One at a time, 12 crystals that contain gallium are calculated with PBE+D3 in SIESTA until one gives a band gap of 2.384 eV within 0.090 eV.

Earlier calculations give the volume per atom of each candidate, as listed below.

```
candidate    structure  volume per atom (Å³)
Ga4TeSeS2         P3m1                25.138
Ga3SbAs2         I-4m2                25.642
Ga2SeS          P6_3mc                23.871
AlGa4SbAs4       I-4m2                24.746
GaIn3Sb2AsP       Pmm2                30.291
Ga2TeSe            R3m                28.412
AlGaO3             R3c                 9.320
Al2GaSb2As5         Cm                26.236
AlGa3In2As6       P31m                25.511
Ga3InN4          P-43m                12.743
GaInN2            P3m1                13.925
GaBiO3            R-3c                12.078
```

Within crystals that contain gallium, previous results link a larger volume per atom mostly to a smaller band gap. The next candidate is chosen with this in mind. The calculation for AlGaO3 comes first and returns 3.569 eV. A larger volume per atom is needed, and GaInN2 (13.925 Å³) is calculated next, returning 0.247 eV. The linear estimate for volume per atom is about 10.963 Å³. Of the remaining candidates, GaBiO3 (12.078 Å³) is nearest and returns 2.364 eV. With this, the crystal sought is found after three runs.